Target: a minimum direct gap of 1.25 eV, tolerance 0.06 eV, among 12 crystals that contain antimony. The calculations use HSE06+D3 in VASP 6.6.1 and treat one candidate at a time. Earlier calculations give the mean nearest-neighbour distance of each candidate:

| candidate | structure | mean nearest-neighbour distance (Å) |
|---|---|---|
| Sb2S3 | P-3m1 | 2.688 |
| Sb2Te2Se | P-1 | 2.906 |
| SbS2 | C2/m | 2.312 |
| Sb2TeSe2 | R-3m | 2.856 |
| Sb2Se3 | P-3m1 | 2.812 |
| SbSe2 | C2/m | 2.504 |
| Sb2Te2Se | C2/m | 2.907 |
| Sc3SbTe4Se2 | Pm | 2.784 |
| Bi4Sb2Se3 | P-3m1 | 2.957 |
| AlSbI6 | C2/m | 2.608 |
| Sb2S3 | Pnma | 2.485 |
| Sc2Sb2Te3Se3 | Pm | 2.708 |

Earlier results on crystals that contain antimony guide the selection. Where the mean nearest-neighbour distance is larger, the minimum direct gap is mostly smaller.

The candidate Bi4Sb2Se3 goes first and gives 0.88 eV.

The value is too low. Next comes Sb2TeSe2, with a smaller mean nearest-neighbour distance of 2.856 Å, and it gives 0.88 eV.

The result stays under the target. The next candidate, Sc3SbTe4Se2, has a smaller mean nearest-neighbour distance (2.784 Å) and gives 1.27 eV.

The value falls within the tolerance, which makes this the crystal the search looks for.